## Tuning the band gap of Li2O (antifluorite) by pressure

We search for the pressure that brings the band gap of Li2O (antifluorite) to 5.87 eV ± 0.01 eV, using r2SCAN in VASP 6.6.1. The accessible settings are limited to 0, 4, 8, 12 and 16 GPa.

The first run, at 4 GPa, gives 5.80 eV. This is too low, and one run does not show which way to go. A second run at 8 GPa gives 5.87 eV. With the result this close to 5.87 eV, within the tolerance, no further runs are needed. The search took two runs.